**Progress report: biaxial strain in the (001) plane and the density of Al4Cu4PdSn (Cm)**

For Al4Cu4PdSn (Cm), I want to know at which biaxial strain in the (001) plane the density equals 6.48 g/cm³ to within 0.01 g/cm³. I run GPAW 26.7.0 with PBEsol at a series of settings to find out. Runs are possible only at 0, +0.5, +1 and +1.5 %, so the answer has to come from these settings.

I started at 0 %, which gives 6.58 g/cm³.

The value so far was too high. Since stretching a crystal usually lowers its density, I moved to +0.5 %, on the side this points to, and obtained 6.55 g/cm³.

Drawing a straight line through the last two results, I estimate the target at roughly +1.67 %. I ran the closest available setting, +1.5 %, and got 6.48 g/cm³.

This meets the target within the tolerance, so I concluded the search after three runs.